### Search among films that contain niobium for a given work function

Search among 13 films that contain niobium for a work function of 3.84 eV, tolerance 0.04 eV. Each candidate run separately with PBEsol in Quantum ESPRESSO. Earlier calculations give the mean nearest-neighbour distance of each candidate. They are listed below.

```
candidate,crystal structure,film,mean nearest-neighbour distance (Å)
TaNbC2(11-20),R-3m,6.3 Å,2.1196
NbPS(001),Immm,17.8 Å,2.4389
Ta2NbC3(110),I4/mmm,8.9 Å,2.1235
NbMnAs2(11-20),P-3m1,5.1 Å,2.4411
NbVN2(100),Imm2,4.3 Å,2.0075
TaNbB2(010),Amm2,9.8 Å,2.0816
TaNbW2(010),–,"9 Å, Nb at the surface",2.7166
NbSb2(010),C2/m,5.4 Å,2.7472
TiNbSi2(010),Immm,6.7 Å,2.5691
ZrNbCN(11-20),R3m,8.0 Å,2.1189
TiNbCu2(100),P2/m,14.4 Å,2.6144
TiNbC2(11-20),R-3m,7.7 Å,2.1071
Nb3Te4(0001),P6_3/m,7.2 Å,2.6997
```

Earlier results on films that contain niobium: mean nearest-neighbour distance and work function mostly rise together. A larger mean nearest-neighbour distance usually means a larger work function. This guides which candidate to try.

Began with Nb3Te4(0001), which gives 4.41 eV.

The value is too high. With a smaller mean nearest-neighbour distance of 2.4389 Å, NbPS(001) is next and gives 5.09 eV.

NbPS(001) does not follow the rule. Other factors besides mean nearest-neighbour distance matter. Going on. Over target, so smaller mean nearest-neighbour distance next. Candidate NbVN2(100), mean nearest-neighbour distance 2.0075 Å. Result: 3.86 eV.

This is the crystal we were looking for. The search ends.